**The lattice parameter c of PdTe2 (CdI2 type) as a function of pressure: locating the target**

The question for PdTe2 (CdI2 type) is at which pressure its lattice parameter c reaches 4.88 Å, within 0.01 Å. We are answering it with SCAN calculations in VASP 6.6.1. Only 0, 1.5, 3 and 6 GPa are open to us as settings for the runs.

Starting from 0 GPa, we get 5.06 Å. So far the result is too high. Since pressure usually shortens the lattice parameters, we moved to 3 GPa next, and that gave 4.95 Å. From the last two points, a straight line hits the target at roughly 4.9 GPa. The closest setting on offer is 6 GPa, with a result of 4.88 Å. The target is reached at 6 GPa, with a result of 4.88 Å. In all, the search needed three runs.

The table below lists every run described above, in the order in which it was done.

| pressure (GPa) | c (Å) |
|---|---|
| 0 | 5.06 |
| 3 | 4.95 |
| 6 | 4.88 |